The candidates are 13 crystals that contain aluminium. The goal is a formation energy of -0.593 eV/atom, within 0.050 eV/atom. We calculate the formation energy of one candidate after another, with PET-OMAD-S in UPET.

The mean atomic mass of each candidate is already known:

| candidate | mean atomic mass (u) |
|---|---|
| Al2GaInSb2As2 (Fmm2) | 78.98 |
| AlGa3Bi2As2 (Cmm2) | 100.49 |
| LaSc2AlN4 (P2/m) | 38.98 |
| TaAl2Cu (I4/mmm) | 74.61 |
| LiAl3Ag2Te6 (P31m) | 89.10 |
| Al3GaInB3N8 (Pm) | 25.62 |
| Al4GaIn3As2P6 (Cm) | 53.61 |
| Al2GaInAsP3 (Ima2) | 50.79 |
| Al4Cu2AsPSe4 (C222) | 54.73 |
| RbAlH4 (I-4m2) | 19.41 |
| AlCu6Pb (Pmm2) | 76.93 |
| YSc2Al2InN6 (P1) | 35.97 |
| AlGaIn2S6 (R3) | 51.87 |

Earlier results for crystals that contain aluminium help here. In these, the formation energy is mostly higher when the mean atomic mass is higher.

YSc2Al2InN6 is calculated first. Its formation energy is -1.351 eV/atom. The result is below the target. We pick a crystal with a higher mean atomic mass. This is AlCu6Pb, at 76.93 u. It gives 0.019 eV/atom. From the last two results, a straight line points to a mean atomic mass near 58.63 u. Al4Cu2AsPSe4 is nearest among the rest, at 54.73 u. It gives -0.563 eV/atom. So this is the crystal we wanted. It meets -0.593 eV/atom.